Which of 14 point defects in crystals that contain nitrogen has a substitution energy of 4.6 eV, within 0.3 eV? To find out, the substitution energy was calculated for one candidate after another with PET-OMat-S in UPET.

The change in volume per atom of each candidate is already known from earlier calculations and is listed in the table below.

| candidate | crystal structure | defect | change in volume (%) |
|---|---|---|---|
| ZnSiN2 | Pna2_1 | B-doped, cell of 32 atoms | −2.36 |
| HfTaCN | Cm | Mo-doped, cell of 24 atoms | −1.76 |
| GaAl3N4 | P3m1 | Si-doped, cell of 32 atoms | −1.76 |
| TaNb2N3 | Cmcm | C-doped, cell of 24 atoms | 0.23 |
| NbMoN2 | Pmm2 | Hf-doped, cell of 32 atoms | 0.38 |
| Al5Ga2InN8 | P-42m | Hg-doped, cell of 32 atoms | 3.46 |
| VWN2 | Pmm2 | Sb-doped, cell of 32 atoms | 2.53 |
| CuCSN | P6_3mc | Zn-doped, cell of 32 atoms | 0.94 |
| MoN | P6_3mc | Sb-doped, cell of 32 atoms | 2.58 |
| ZrTiCN | R3m | B-doped, cell of 32 atoms | 0.67 |
| Ta2NbN3 | P-62c | Hf-doped, cell of 36 atoms | 0.57 |
| CaGaN | P4/nmm | Zr-doped, cell of 24 atoms | −3.59 |
| Ag3SeNO3 | R3c | Br-doped, cell of 32 atoms | −1.71 |
| GaAlN2 | P3m1 | Si-doped, cell of 48 atoms | 3.27 |

The choice of candidates was guided by earlier results for point defects in crystals that contain nitrogen, in which a larger change in volume per atom is mostly accompanied by a higher substitution energy.

For the first candidate, Sb-doped MoN, the substitution energy is 5.3 eV. The value is above the target, so the next candidate has a smaller change in volume per atom. This is Sb-doped VWN2 (2.53 %), which gives 4.7 eV. This is close enough to 4.6 eV to meet the tolerance, so this crystal is the one that was wanted.